Finding the biaxial strain in the (0001) plane that gives Cs2In2Br3F3 (R3m) the wanted volume per atom

The target is a volume per atom of 27.109 Å³ for Cs2In2Br3F3 (R3m), within 0.060 Å³, and the setting to be found is the biaxial strain in the (0001) plane. All runs use LDA in Quantum ESPRESSO 7.5. Only the settings 0, +1.2, +2.4 and +3.6 % can be used for the calculations.

The first run, at +2.4 %, gives 26.665 Å³. So far the result is too low. It is known that stretching a crystal usually gives it more volume, and this points to +3.6 % as the next setting. That run gives 27.070 Å³. This is within the tolerance, so the search ends here after two runs.